The question is which of 11 crystals that contain silver has a longitudinal speed of sound of 2.913 km/s, to within 0.070 km/s. We answer it with PET-OMat-S calculations in UPET, one candidate at a time.

The following table gives the mean atomic mass of each candidate, available before the search.

```
candidate           mean atomic mass (u)
AgGaS2 (I-42d)                     60.43
CuAgSnBi (P3m1)                   124.78
ZrTiAg (P4/nmm)                    82.32
GaAgTe2 (P-4m2)                   108.20
LaAg2 (P6/mmm)                    118.22
Ca3Ag3AsP2 (P3)                    64.52
AlCu2Ag (P-3m1)                    65.49
CuAg (Pmmn)                        85.71
Co2CuAg3Sn2 (Amm2)                 92.81
Ga2AgAsSe2 (I-4m2)                 80.03
AgRh3 (Cu3Au type)                104.15
```

For crystals that contain silver, earlier results link a higher mean atomic mass to a lower longitudinal speed of sound in most cases, which directs the search.

We start with AlCu2Ag, whose longitudinal speed of sound comes out at 4.502 km/s. This is too high, so we turn to a crystal with a higher mean atomic mass: LaAg2, with 118.22 u, gives 2.940 km/s. This crystal therefore matches the target of 2.913 km/s, and the search stops after two runs.